We look for the shear strain between [100] and [001] that brings the minimum direct gap of CdCu2SnSe4 (I-42m) to 0.55 eV, with a tolerance of 0.01 eV. Each run uses HSE06 in VASP. The crystal structures were relaxed with r2SCAN before these calculations. Only the settings 0, +2.25, +4.5 and +6.75 % are available for runs.

Run one uses +6.75 % and returns 0.48 eV. Since the first run sits at an end of the available range and falls short of the target, the search continues on the one side that is left. The next run uses +2.25 % and gives 0.60 eV.

From a linear estimate, the target lies at about +4.1 %. You run the nearest setting, +4.5 %, which gives 0.55 eV. This lies within the tolerance, so the search stops.